Using PET-MAD-S 1.6 in UPET, we look for the strain along [001] under uniaxial stress at which GeB12C2 (Cm) reaches a transverse strain of -0.25 %, allowing a deviation of 0.05 %. We cannot choose the setting freely, because runs are possible only at -2.4, -1.2, +1.2 and +2.4 %.

A first calculation at -2.4 % yields 0.53 %. As a crystal that is stretched in one direction usually shrinks across it, and the present value is too high, the search moves towards -1.2 %. With this setting we obtain 0.25 %. From a straight line through the two latest points, the target should lie near +0.9 %. The closest setting available, +1.2 %, yields -0.26 %. This result is close enough to the target of -0.25 %, and the search stops after three runs.